Which biaxial strain in the (001) plane gives NaBr (rock salt) the right minimum direct gap

At which biaxial strain in the (001) plane does NaBr (rock salt) reach a minimum direct gap of 4.027 eV, within 0.007 eV? We answer that by running PBE calculations in FLEUR. The runs are limited to -1.2, 0, +1.2 and +2.4 %, with nothing in between.

First try: 0 %, which gives 4.086 eV. That's too high, and from one run we can't tell which way to go, so we try +1.2 %. It gives 4.031 eV. That lands inside the tolerance around the target of 4.027 eV, so we stop.